We looked for a crystal among 13 crystals that contain aluminium whose density is 5.65 g/cm³, with a tolerance of 0.30 g/cm³. Each candidate was calculated in turn with PET-OMat-S in UPET. Here is the mean atomic mass of each candidate, which is known before the search starts.

| candidate | structure | mean atomic mass (u) |
|---|---|---|
| Al5Cu3Pt2 | P4/mmm | 71.57 |
| ZrHfAl2Au2 | P-62m | 119.60 |
| Al3Cu12Sn | P-6m2 | 60.14 |
| Al3InN4 | Pm-3m | 31.47 |
| TiAlW4 | Cmme | 135.03 |
| Al3GaSb4 | I-42m | 79.71 |
| TaAl2SbO8 | Cm | 40.39 |
| Cs3NbAl2C3 | P-62m | 64.63 |
| AlInAs2 | P4/mmm | 72.91 |
| Al3Fe2Ni3 | Amm2 | 46.09 |
| Sc4AlRu3 | Im-3m | 63.75 |
| TiAl2 | Cmcm | 33.94 |
| AlBPN | Pmc2_1 | 20.69 |

Our choice was guided by earlier results for crystals that contain aluminium, where those with a higher mean atomic mass mostly also have a higher density.

We started with Sc4AlRu3, which gives 6.18 g/cm³. This is too high, so next we tried a crystal with a lower mean atomic mass: Al3Cu12Sn, whose mean atomic mass is 60.14 u. It gives 7.73 g/cm³. With Al3Cu12Sn the value moved the wrong way, even though the rule of thumb said otherwise. The mean atomic mass alone does not settle it, so we went on. Since the value exceeded the target, TaAl2SbO8 was chosen for its lower mean atomic mass of 40.39 u. The result was 5.53 g/cm³. This crystal fits the target of 5.65 g/cm³, and the search ends after three runs.